Using Quantum ESPRESSO with LDA, the band gap is calculated for one candidate at a time, to find which of 11 crystals of space group I-4 has a value of 4.2 eV, within 0.1 eV.

Earlier calculations give the mean nearest-neighbour distance for every candidate, as shown in the following table.

```
candidate	mean nearest-neighbour distance (Å)
ZnAlCdAgS4	2.31
Al2HgS4	2.29
ZnAl2Se4	2.39
LiAgB2S4	2.05
Ga2HgS4	2.30
AlCu2BSe4	2.18
SiGe5N8	1.79
In2CdTe4	2.78
In2CdSe4	2.58
Zr2SiGeO8	1.78
LiGa2AgTe4	2.63
```

For crystals of space group I-4, previous calculations suggest that a larger mean nearest-neighbour distance usually goes together with a smaller value of the band gap. The search made use of this trend. The search starts with LiAgB2S4, which gives 1.8 eV. The result lies below the target, so Zr2SiGeO8 is tried next, as its mean nearest-neighbour distance is smaller (1.78 Å). It gives 4.2 eV. This result is close enough to the target of 4.2 eV, so the search ends with this crystal after two runs.